The task is to find, among 11 crystals of space group P-3m1 that contain bromine, a crystal whose formation energy lies within 0.03 eV/atom of -2.05 eV/atom. Candidates are calculated one after the other with r2SCAN in VASP.

Values of the volume per atom for all candidates come from earlier calculations and are shown here.

```
candidate,volume per atom (Å³)
KTlBr2,36.8
KAgBr2,29.3
Li6Br3N,16.1
KInBr2,36.5
KNaBr2,30.9
Cs2ScCoBr6,32.0
Cs2V2I3Br3,37.1
CsRbBr2,45.0
Cs3P2Br9,34.3
Sc3C2Br,15.9
CsKBr2,42.0
```

Since earlier results for crystals of space group P-3m1 that contain bromine show that those with a larger volume per atom mostly have a lower formation energy, the volume per atom of each candidate offered a guide to where its formation energy would lie.

1. Starting with KTlBr2, the calculation gives -1.55 eV/atom.
2. The result is too high. Turning to a larger volume per atom, the next candidate is CsRbBr2 (45.0 Å³), which gives -2.07 eV/atom.

This matches the target of -2.05 eV/atom, so the search stops with this crystal.